Which biaxial strain in the (001) plane yields the wanted density in Al4CoNiRu2 (Cmmm)

Which biaxial strain in the (001) plane gives Al4CoNiRu2 (Cmmm) a density of 7.264 g/cm³? A deviation of up to 0.020 g/cm³ is accepted. The density is calculated with PBEsol in VASP. Runs are possible only at -3, -2, -1 and 0 %.

The first run, at -1 %, gives 7.232 g/cm³. The result is too low, and stretching a crystal usually lowers its density. So -2 % is the next setting. It yields 7.307 g/cm³. The search ends without a match. The target, 7.264 g/cm³, lies between the results for -2 % and -1 %, and both miss the tolerance. Closest: -1 %, giving 7.232 g/cm³. Linear interpolation puts the target near -1.4 %.